The goal is to find, among 10 crystals of three elements, a crystal with a density of 5.294 g/cm³. A deviation of 0.200 g/cm³ is accepted. The density of each candidate is computed separately with PBE in Quantum ESPRESSO 7.5.

The following table gives the mean atomic mass of all candidates. These values were available before the search.

<table>
<tr><th>candidate</th><th>structure</th><th>mean atomic mass (u)</th></tr>
<tr><td>Ga4As3P</td><td>I-42m</td><td>66.8</td></tr>
<tr><td>BSbO4</td><td>P6_422</td><td>32.8</td></tr>
<tr><td>BaBeS4</td><td>P2_1/c</td><td>45.8</td></tr>
<tr><td>TiAl2Ag</td><td>I-4m2</td><td>52.4</td></tr>
<tr><td>HfTi2N3</td><td>I4/mmm</td><td>52.7</td></tr>
<tr><td>Al2CuRh</td><td>Heusler</td><td>55.1</td></tr>
<tr><td>TiWN2</td><td>P-6m2</td><td>64.9</td></tr>
<tr><td>SrCo2As2</td><td>I4/mmm</td><td>71.1</td></tr>
<tr><td>Al5As3P2</td><td>R3m</td><td>42.2</td></tr>
<tr><td>Mn3Ru3Ge2</td><td>Amm2</td><td>76.7</td></tr>
</table>

For crystals of three elements, earlier results link the mean atomic mass and the density. Where the mean atomic mass is higher, the density is mostly higher. This guides the selection.

First, Mn3Ru3Ge2 is calculated. The result is 9.493 g/cm³. This is too high. A crystal with a lower mean atomic mass is next: HfTi2N3, with 52.7 u. It gives 8.374 g/cm³. The value is above the target. The next candidate needs a lower mean atomic mass. BSbO4 has 32.8 u and gives 3.665 g/cm³. A straight line through the last two results puts the target at a mean atomic mass of about 39.7 u. Of the crystals left, Al5As3P2 comes nearest with 42.2 u, and it gives 3.120 g/cm³. The result for Al5As3P2 moved away from the target, against the rule of thumb. So mean atomic mass is not all that counts. Being below the target, the result calls for a higher mean atomic mass. The next candidate, TiAl2Ag at 52.4 u, gives 5.261 g/cm³. This matches the target of 5.294 g/cm³ within the tolerance. It is the crystal that was sought.